The question is which of 12 films that contain potassium reaches an ionisation energy of 6.333 eV, with a tolerance of 0.200 eV. Candidates are calculated individually with PBEsol in GPAW 26.7.0.

Earlier calculations provide the band gap of all candidates. They are collected in the table below.

```
candidate	crystal structure	film	band gap (eV)
K3Na2Cl5(010)	Immm	12.1 Å	5.0
K2BrCl(11-20)	R-3m	6.8 Å	3.9
KSbO2(001)	C2/c	9.2 Å	1.9
KF(110)	rock salt	5.6 Å	4.5
KCuS2(100)	Cmcm	5.4 Å	0.8
K4NiPtH4(110)	P4/mmm	11.4 Å	0.3
KSnAs(10-10)	–	7 Å, As at the surface	0.4
K3AuGe4(100)	Pmmn	13.1 Å	0.6
KYF4(11-20)	R-3m	7.9 Å	6.5
KBrO4(001)	I4_1/a	6.5 Å	3.3
K4ZnP2(11-20)	R-3m	13.9 Å	0.5
KSr2AsI2(11-20)	P-6m2	4.5 Å	1.2
```

The choice is guided by earlier results for films that contain potassium: a higher ionisation energy is mostly found where the band gap is larger. For the first candidate, K3AuGe4(100), the ionisation energy comes out as 3.057 eV. The result is too low, so the next candidate has a larger band gap: KF(110), at 4.5 eV. It gives 5.475 eV. Fitting a straight line to the last two points gives a target band gap near 5.9 eV. KYF4(11-20), with 6.5 eV, is the nearest candidate left and gives 7.639 eV. On a linear estimate, the target corresponds to a band gap of about 5.3 eV. Among the candidates not yet tried, K3Na2Cl5(010) is closest with 5.0 eV. Its result is 6.310 eV. The value falls inside the tolerance. This is the crystal the search was for.